# Finding the biaxial strain in the (111) plane that gives CdSe (zinc blende) a target band gap

The task is to find the biaxial strain in the (111) plane at which CdSe (zinc blende) has a band gap of 0.301 eV, within 0.007 eV. Calculations with PBEsol+D3(BJ) in Quantum ESPRESSO provide the answer. All calculations use geometries relaxed beforehand with PBEsol. For this task, you pick your runs from 0, +0.8, +1.6 and +2.4 % and from nothing else.

The first run, at 0 %, gives 0.445 eV. The first value is too high, and the setting behind it already lies at the edge of the range. The remaining candidates all lie on one side, and +0.8 % comes next. It yields 0.387 eV. The direction is right and the step too small. A run at +1.6 %, further on, gives 0.339 eV. The last two runs, joined by a straight line, suggest about +2.23 %. The closest available choice is +2.4 %, and it yields 0.304 eV. At +2.4 % the result, 0.304 eV, lies within the tolerance. This takes four runs in total.